Tuning the band gap of SiGe (zinc blende) by thickness of a hydrogen-capped film with (110) faces

At which thickness of a hydrogen-capped film with (110) faces does the band gap of SiGe (zinc blende) reach 2.348 eV, within 0.030 eV? This is answered here by calculations with PBE0@PBE in GPAW 26.7.0. All geometries had been relaxed with PBE prior to the calculations reported here. For reference, the available settings are 6, 7.9, 9.9 and 11.9 Å, and no others.

The search starts at 7.9 Å, with a result of 2.609 eV. This is too high. One run does not show which way to go, so a second run is made at 6 Å. It gives 2.922 eV.

Since the change went away from the target, the next setting is 9.9 Å, in the other direction. It yields 2.436 eV. The value moved toward the target but did not reach it. Going further, to 11.9 Å, gives 2.333 eV. With this, the target of 2.348 eV is reached within the tolerance, and no further runs are needed.